Using PBE in the unnamed code, we calculate the density of states near the Fermi level of Co3RuSi4 (R3) at several values of the biaxial strain in the (0001) plane until it reaches 0.551 states/eV per atom, within 0.005 states/eV per atom. Here the available settings are -2, -1, 0, +1 and +2 %, and results exist for no others.

A first calculation at +1 % yields 0.580 states/eV per atom. The value is above the target, but one run alone does not show the direction, so we try 0 % next and obtain 0.552 states/eV per atom. That is close enough to the target, and the search is complete after two runs.